Sought is the biaxial strain in the (010) plane at which TiPO4 (Cmcm) has an in-plane stress of 1.379 GPa, within 0.300 GPa. Calculations with PBEsol in SIESTA 5.4.2 are used. Runs are restricted to -1, -0.5, +0.5 and +1 %, and no other settings can be used.

Starting at +1 %, the result is 2.511 GPa.

It is known that more stretching needs more tensile stress. With the current value too high, +0.5 % was therefore chosen next, and 1.292 GPa was obtained. The target of 1.379 GPa is thus met within the tolerance, and the search is concluded after two runs.